## Finding a crystal with a wanted maximum zone-centre phonon frequency without LO shift among crystals of four elements

Among 11 crystals of four elements, I looked for one with a maximum zone-centre phonon frequency without LO shift of 764.98 cm⁻¹, within 20.00 cm⁻¹, calculating the maximum zone-centre phonon frequency without LO shift with PBE in the unnamed code for one candidate at a time. For all candidates the mean atomic mass was already available, as follows:

| candidate | structure | mean atomic mass (u) |
|---|---|---|
| K2TaBiO6 | P4/mmm | 56.41 |
| SnPb3Te3Se | P4/mmm | 150.26 |
| Si3Ge2SnC2 | P3m1 | 46.53 |
| YCd4PO4 | P4/mmm | 63.35 |
| AlGaSbAs | P3m1 | 73.35 |
| Mg2Zn2TeSe3 | P3m1 | 67.99 |
| Ga2InAs2P | P3m1 | 72.51 |
| NaYZr2O6 | Amm2 | 39.03 |
| Al2InAsP2 | P3m1 | 50.94 |
| SrLi2Ta2S7 | I4/mmm | 57.32 |
| Cs2ZrBr2F4 | P4/mmm | 65.87 |

Earlier results for crystals of four elements show that those with a higher mean atomic mass mostly have a lower maximum zone-centre phonon frequency without LO shift. I used this to guide the choice of candidates.

Starting with Mg2Zn2TeSe3, I obtained a maximum zone-centre phonon frequency without LO shift of 317.14 cm⁻¹.

That is too low, so I took a crystal with a lower mean atomic mass next: NaYZr2O6, with a mean atomic mass of 39.03 u. It gave 756.97 cm⁻¹.

The search can stop here, as this crystal matches the target value, 764.98 cm⁻¹.